The goal is to find, among 12 crystals that contain scandium, one with an effective hole mass of 1.4 mₑ ± 0.1 mₑ. Each candidate is calculated with PBEsol in VASP 6.6.1. Earlier calculations give the following values of minimum direct gap for the candidates.

| candidate | structure | minimum direct gap (eV) |
|---|---|---|
| Sc5InN6 | P-6m2 | 1.37 |
| YSc2InN4 | R3m | 1.48 |
| ScAsO4 | Cmmm | 0.78 |
| Y2ScInN4 | R-3m | 1.42 |
| YScAl2O6 | Fm-3m | 1.74 |
| Sc2ZrPbO6 | R32 | 2.33 |
| ScHO2 | Pnma | 4.71 |
| Sc5B2N7 | R3m | 1.98 |
| Sc2ZnO4 | R3m | 2.94 |
| Sc2ZnGeO6 | I4/m | 1.82 |
| ScInN2 | Pm | 1.54 |
| ScPb2SbO6 | P4/mmm | 2.17 |

Earlier results for crystals that contain scandium show that those with a larger minimum direct gap mostly have a larger effective hole mass. This guides the choice of the next candidate.

The first candidate is Y2ScInN4, with an effective hole mass of 0.5 mₑ. That is too low, so a crystal with a larger minimum direct gap comes next: ScPb2SbO6, with a minimum direct gap of 2.17 eV. It gives 0.6 mₑ. Since the value is too low, we choose Sc2ZnO4, whose minimum direct gap is larger at 2.94 eV. The result is 1.0 mₑ. The result is below the target. We move to a larger minimum direct gap and try ScHO2 (4.71 eV), which gives 2.1 mₑ. Status: no hit. The results collected so far and the search rule narrow the minimum direct gap of the wanted crystal to between 2.94 eV and 4.71 eV. None of the candidates not yet run lies inside this window. The closest value was 1.0 mₑ, for Sc2ZnO4.